The question is at which biaxial strain in the (001) plane the mean nearest-neighbour distance of Ti2Cd (I4/mmm) reaches 2.810 Å, within 0.001 Å. Calculations with r2SCAN in the unnamed plane-wave code answer it. Calculations can be performed at -0.8, 0, +0.8 and +1.6 % and at no other setting.

The first setting is 0 %. It yields 2.819 Å. The current value is too high. It is known that stretching a crystal usually moves its atoms apart. The next setting is chosen on that basis. The run uses -0.8 %. It gives 2.810 Å. This lies within the tolerance. The search ends after two runs.